Determining the pressure needed for a given band gap of Y2O3 (Ia-3)

Our question concerns Y2O3 (Ia-3): for which pressure is its band gap equal to 4.48 eV, within a tolerance of 0.02 eV? We answer it by calculation, using SIESTA with PBE. These calculations start from crystal structures that had been relaxed with PBEsol. The available settings are limited to 0, 4, 8 and 12 GPa, and the answer must be sought among these.

A first calculation is made at 0 GPa. The result is 4.26 eV.

With the first run at an end of the range and its result too low, the remaining candidates lie on one side. 8 GPa is run next and gives 4.45 eV.

We are still short of the target, although the direction is right. We therefore proceed to 12 GPa and find 4.54 eV.

The search ends without a setting that meets the tolerance. The target of 4.48 eV lies between the results for 8 GPa and 12 GPa, which are neighbouring settings, but neither result is close enough. The closer of the two is 8 GPa, with 4.45 eV. A straight line between the two results reaches the target at about 9.3 GPa.